At which strain along [11-20] under uniaxial stress does the transverse strain of WS2 (R3m) reach -0.152 %, within 0.030 %? I answer this with PBE+D3(BJ) calculations in GPAW. The settings I can compute are limited to -1.6, -0.8, +0.8 and +1.6 %.

I start at -1.6 % and obtain 0.321 %.

Result so far: too high. It is known that a crystal that is stretched in one direction usually shrinks across it, which points to -0.8 %. That run gives 0.162 %.

Drawing a straight line through the last two results puts the target near +0.78 %. At +0.8 %, the nearest setting, I obtain -0.166 %.

It matches the target of -0.152 % within the tolerance. Search complete.